The search covers 10 boron interstitials. The target is a defect formation energy of 5.030 eV with a tolerance of 0.200 eV, and each candidate is calculated singly with MACE-MPA-0 in MACE.

The table below lists the maximum shift of a host atom for each candidate. These values come from earlier calculations.

| candidate | crystal structure | defect | max. shift of a host atom (Å) |
|---|---|---|---|
| Ti2AlCu | P4/mmm | B interstitial, cell of 33 atoms | 0.152 |
| Co3W | P6_3/mmc | B interstitial, cell of 25 atoms | 0.113 |
| CoNi3Si8 | Pmmm | B interstitial, cell of 25 atoms | 0.499 |
| LaPtBi | half-Heusler | B interstitial, cell of 25 atoms | 0.248 |
| ZnAu | CsCl type | B interstitial, cell of 33 atoms | 0.500 |
| Ta2VB6 | R-3m | B interstitial, cell of 37 atoms | 0.744 |
| NbB2 | P6/mmm | B interstitial, cell of 25 atoms | 0.737 |
| Re2N | P6_3/mmc | B interstitial, cell of 25 atoms | 0.117 |
| Cu2H | R-3m | B interstitial, cell of 37 atoms | 0.181 |
| HfC | rock salt | B interstitial, cell of 33 atoms | 0.228 |

In boron interstitials, the defect formation energy has mostly increased with the maximum shift of a host atom in earlier results. The search relies on this tendency when choosing candidates.

First, the B interstitial in CoNi3Si8 is examined. Its defect formation energy is 3.017 eV. Since the result is too low, a candidate with a larger maximum shift of a host atom is chosen. The B interstitial in Ta2VB6 has a maximum shift of a host atom of 0.744 Å and gives 4.915 eV. This is the crystal that was looked for. No further candidate needs to be examined.